The question is at which share of Sb replaced by As the longitudinal speed of sound of GaSb (zinc blende) reaches 4.421 km/s, within 0.040 km/s. It is answered by PBEsol calculations in GPAW 26.7.0. No settings other than 0, 25, 50, 75 and 100 % are accessible for the runs.

The first run is made at 0 %, and 4.084 km/s is obtained. Too low a value was returned by the first run, made at an extreme setting. This left settings on a single side, of which 25 % was taken next. It gave 4.252 km/s. The linear estimate from the last two runs is about 50 %. At 50 %, the closest setting available, 4.420 km/s is obtained. Since the tolerance is satisfied, the search stops at this point, after three runs.